At which strain along [11-20] under uniaxial stress does the volume per atom of MoSeS (R3m) come to 18.329 Å³, within a tolerance of 0.010 Å³? Calculations with SevenNet-l3i5+D3(BJ), carried out in SevenNet, are used to answer this. Runs were possible at 0, +1, +2 and +3 % only, and the discussion below is confined to these settings.

As a starting point, the calculation at 0 % gives 18.260 Å³. At +2 %, the calculation gives 18.401 Å³. This setting was selected because the preceding value was too low and because stretching a crystal usually gives it more volume. The straight line defined by the last two results crosses the target at roughly +1.0 %. The run at +1 %, the nearest setting, gives 18.333 Å³. The result agrees with the target of 18.329 Å³ to within the tolerance, so no further runs are required.